Crystals that contain hafnium: picking a crystal by its formation energy

Find one of 10 crystals that contain hafnium whose formation energy is −0.37 eV/atom, within 0.09 eV/atom. You compute the candidates one after another using PBEsol in VASP. For each candidate we already know the mean nearest-neighbour distance from previous calculations, as the table shows.

| candidate | structure | mean nearest-neighbour distance (Å) |
|---|---|---|
| Zr3HfZn4O12 | R3 | 2.0094 |
| HfTaNb2Si8 | Imm2 | 2.5172 |
| HfGeO3 | I4/m | 1.9127 |
| Zr2HfTiO8 | P2 | 2.0018 |
| Hf2CN | P-6m2 | 2.2511 |
| ZrHf2Pb3O9 | Cmmm | 2.1794 |
| HfTaPt2Te8 | P2/m | 2.7354 |
| ZrHf2Ti5N4 | Amm2 | 2.1006 |
| HfTa3C4 | P4/mmm | 2.2273 |
| NaLaHfSnO6 | I-4 | 2.1455 |

Earlier results for crystals that contain hafnium show that a larger mean nearest-neighbour distance mostly goes with a higher formation energy. We use this to choose the next candidate.

First you compute ZrHf2Pb3O9 and get −2.60 eV/atom. The value is too low. Next is HfTaPt2Te8, whose mean nearest-neighbour distance of 2.7354 Å is larger, and the result is −0.34 eV/atom. The value is close enough to −0.37 eV/atom, so this crystal is the answer.